At which biaxial strain in its plane does the mean nearest-neighbour distance of WS2 (single layer) reach 2.3713 Å, within 0.0030 Å? This is answered with Stillinger-Weber calculations in LAMMPS 22 Jul 2025. The accessible settings are limited to -1.5, 0, +1.5 and +3 %, and no intermediate values can be run.

The first run, at 0 %, gives 2.3891 Å. At this stage the value is too high. Given that stretching a crystal usually moves its atoms apart, -1.5 % is the setting to try next, and it gives 2.3692 Å.

That result lies within the tolerance, so the search stops here after two runs. Between the runs, interpolation puts the point of exactly 2.3713 Å at about -1.34 %.